I ask at which share of As replaced by Sb the shear modulus of Al5As4P (Imm2) reaches 38 GPa, within 1 GPa, and answer it with PBEsol calculations in VASP. The available settings are limited to 0, 25, 50, 75 and 100 %. No other settings can be run.

I start at 100 % and obtain 31 GPa. I began at an extreme setting, and the value came out too low. That leaves the settings on a single side, and of these I take 50 % next. The result is 35 GPa. The change was in the right direction but too small, so I take 25 % next and obtain 38 GPa. This result lies close enough to 38 GPa, and the search ends after three runs.